I now ask what biaxial strain in the (10-10) plane brings the volume per atom of MgZn5O6 (P31m) to 12.21 Å³, allowing a tolerance of 0.02 Å³. To find out, I carried out a series of PBE calculations in GPAW. Calculations are available only at the following settings: -1, 0, +1 and +2 %.

The first run, at 0 %, gives 12.31 Å³. The value so far is too high. Since stretching a crystal usually gives it more volume, I move to -1 %, which gives 12.20 Å³. This meets the target of 12.21 Å³ within the tolerance, which concludes the search. By interpolation, the setting that gives exactly 12.21 Å³ lies near -0.91 %.